**GaPO4 (P3_121): finding the share of P replaced by As that gives the wanted lattice parameter c**

The task: find the share of P replaced by As at which GaPO4 (P3_121) has a lattice parameter c of 11.12 Å, within 0.02 Å. We use PBEsol in the unnamed code for each run. Keep the available settings in mind. They are 0, 33.3, 66.7 and 100 %, and nothing in between.

The first run, at 33.3 %, gives 11.23 Å. Too high. We do not yet know which way the setting should move. A second run at 0 % gives 11.11 Å. That falls within the tolerance. We are done after two runs.